# Searching crystals of space group P4/mmm that contain oxygen for a given elastic constant C12

The search covers 10 crystals of space group P4/mmm that contain oxygen and seeks an elastic constant C12 of 78.81 GPa, within 5.00 GPa. Each step is one rigid-ion Morse calculation in LAMMPS 22 Jul 2025. Earlier calculations give the mean nearest-neighbour distance of each candidate:

```
candidate,mean nearest-neighbour distance (Å)
Sr2ZrTiO6,2.147
BaCaZr2O6,2.244
Ca2ZrSnO6,2.189
Ba3Zr2SnO9,2.251
CaZrAl2O6,1.971
Mg3ZnO4,2.099
Sr3MgO4,2.355
SrTiAl2O6,2.003
BaSrZrSnO6,2.231
SrCaGe2O6,2.041
```

In earlier results for crystals of space group P4/mmm that contain oxygen, mean nearest-neighbour distances and elastic constants C12 mostly move in opposite directions. A larger mean nearest-neighbour distance thus suggests a lower elastic constant C12. Ca2ZrSnO6 is calculated first and gives 148.42 GPa. The value exceeds the target, so the choice moves to a larger mean nearest-neighbour distance. Sr3MgO4 (2.355 Å) gives 70.94 GPa. The value falls short of the target, so the choice moves to a smaller mean nearest-neighbour distance. BaCaZr2O6 (2.244 Å) gives 77.35 GPa. This matches the target of 78.81 GPa, so this crystal is the one sought. The search ends after three runs.